Adjusting share of Sb replaced by As to reach a set estimated Vickers hardness for AlGa5Sb6 (C222)

Task: find the share of Sb replaced by As at which the estimated Vickers hardness of AlGa5Sb6 (C222) reaches 4.44 GPa, within 0.07 GPa. Calculations use MACE-MPA-0+D3(BJ) in MACE. Calculations are restricted to the settings 0, 33.3, 66.7, 83.3 and 100 %.

Run 1 at 0 %: 3.90 GPa. Setting 66.7 % was chosen next. The first run, at the end of the available range, had given a value below the target, which leaves only settings on one side. The run with 66.7 % gives 4.58 GPa. The target is between the runs at 0 % and 66.7 %, so 33.3 % follows and returns 4.22 GPa. Neither 33.3 % nor 66.7 % gives a result within tolerance, although the target of 4.44 GPa lies between them and no setting exists in between. The better of the two is 66.7 %, at 4.58 GPa. A linear estimate places the target at approximately 54 %.